Objective: a volume per atom of 17.7 Å³ ± 0.1 Å³ for GaBiO4 (P3_121), reached by adjusting the biaxial strain in the (0001) plane. Method: PBE, run in VASP. Only -3, -1.5, 0, +1.5 and +3 % are available as settings for the runs.

Run 1 at -1.5 %: 16.6 Å³. The result so far is too low, and stretching a crystal usually gives it more volume. On that basis the search continues with +1.5 %, which returns 17.3 Å³. Fitting a straight line to the last two results puts the target near +3.2 %. A run at +3 %, the nearest available setting, yields 17.7 Å³. This agrees with the target within tolerance, which ends the search.

All runs from this section are given below in order of execution.

```
strain (%)	volume per atom (Å³)
-1.5	16.6
1.5	17.3
3	17.7
```